Calculations with TM in VASP 6.6.1, one candidate at a time, are used to find which of 8 crystals that contain sulfur has a band gap of 2.21 eV, within 0.04 eV. These calculations start from structures that had already been relaxed with HSE06. For each candidate, the mean atomic mass is known in advance. It is listed here.

```
candidate	structure	mean atomic mass (u)
Zn2SeS	P-4m2	60.4
Ba2SO	Cc	80.7
AlGaTeS2	Pmm2	57.7
Mg2ZnSe2S	Cmc2_1	50.7
SrAlGaS4	P4/nbm	44.7
Ba2SO	Pnnm	80.7
Ba2SO	P-3m1	80.7
AgPbAsS3	P2_1/c	81.0
```

We can be guided by a trend seen before in crystals that contain sulfur: those with a higher mean atomic mass mostly have a smaller band gap.

Our first choice is Zn2SeS, which gives 1.71 eV. This is too low, so we turn to a crystal with a lower mean atomic mass: SrAlGaS4, with 44.7 u. It gives 2.85 eV. The linear estimate from the last two results is a mean atomic mass of about 53.5 u. We take Mg2ZnSe2S, whose mean atomic mass of 50.7 u is nearest, and obtain 2.67 eV. Since the value is too high, we look for a higher mean atomic mass. AlGaTeS2, at 57.7 u, gives 2.45 eV. At this point the search stops without a match. From the results so far and the rule that guided the search, the crystal we want should have a mean atomic mass between 57.7 u and 60.4 u, yet none of the untried candidates falls in that range. The closest result came from AlGaTeS2, with 2.45 eV.